## Search of films with (001) faces that contain oxygen for a set value of electron affinity

This section records a search among 13 films with (001) faces that contain oxygen for one with an electron affinity of 4.613 eV, with a tolerance of 0.100 eV. Candidates are calculated one after another with r2SCAN using VASP 6.6.1. The geometries were taken from an earlier relaxation with PBE. Earlier calculations provide the band gap of every candidate, as listed in the following table.

```
candidate      crystal structure                     film  band gap (eV)
TaNO(001)                 P2_1/c                   10.3 Å          2.172
TiWO4(001)                P2_1/c                    9.9 Å          0.416
SiGeO4(001)                 P2/c                    4.7 Å          4.273
ZnO(001)               rock salt                   13.0 Å          1.229
Si5S2O8(001)                   –    9 Å, S at the surface          3.329
Ag2CO3(001)               P2_1/m                   15.0 Å          1.071
ZnWO4(001)                  P2/c                   10.0 Å          3.508
HfGeO4(001)               I4_1/a                    7.9 Å          4.002
MgTiO3(001)                 C2/m                   17.8 Å          2.527
SnO2(001)                   Pbcn                    7.9 Å          0.971
GeSnO4(001)                 P2/c                   10.1 Å          1.157
CdO(001)               rock salt                   11.9 Å          0.150
Sr3Mn2O5(001)                  –  13 Å, Mn at the surface          1.060
```

The choice is guided by earlier results for films with (001) faces that contain oxygen: within that group, those with a larger band gap mostly show a smaller electron affinity.

The first calculation, for MgTiO3(001), yields 5.886 eV.

This is too high, so the next candidate has a larger band gap: SiGeO4(001), with 4.273 eV. It gives 4.053 eV.

A straight line through the last two results puts the target at a band gap of about 3.740 eV. Of the candidates left, ZnWO4(001) comes closest (3.508 eV), and it gives 4.593 eV.

The crystal sought has therefore been found, after three runs.